**A target Young's modulus among crystals of space group P-4m2**

The candidates are 9 crystals of space group P-4m2. The goal is a Young's modulus of 180.6 GPa, within 2.0 GPa. Each candidate is calculated separately with PBE in GPAW. Earlier calculations provide the starting data. The table lists the formation energy for each candidate.

\begin{tabular}{lr}
\hline
candidate & formation energy (eV/atom) \\
\hline
Al2BiAs & -0.1545 \\
ZnGeAs2 & -0.1414 \\
InCuTe2 & -0.2812 \\
Cd2SeS & -0.6392 \\
In2AsP & -0.2469 \\
Cd2TeSe & -0.5337 \\
MgMnSe2 & -0.8381 \\
MoSiC2 & 0.3987 \\
Mg2SeS & -1.3388 \\
\hline
\end{tabular}

For crystals of space group P-4m2, earlier results show a trend. Where the formation energy is higher, the Young's modulus is mostly higher. The choice of candidates follows this trend.

The search starts with Cd2SeS. The result is 44.6 GPa. The target is higher than this result. The next choice is MoSiC2, whose formation energy is higher, at 0.3987 eV/atom. It gives 181.5 GPa. Its result matches the target of 180.6 GPa within the tolerance. This crystal is the one sought.